I searched for the biaxial strain in the (001) plane at which the calculated minimum optical phonon frequency of ZrHfSi2O8 (I-4m2) equals 105.78 cm⁻¹ within 5.00 cm⁻¹. All runs used LDA in the unnamed code. Only a fixed set of settings could be run, namely -3, -1.5, 0, +1.5 and +3 %.

At 0 %, the first calculation yielded 127.84 cm⁻¹. The result lay above the target, and with only one run the direction was unclear. A run at +1.5 % gave 145.37 cm⁻¹. The last two runs, joined by a straight line, point to about -1.9 %. I therefore calculated at -1.5 % and obtained 103.19 cm⁻¹. This is within the tolerance, so the search ended there after three runs.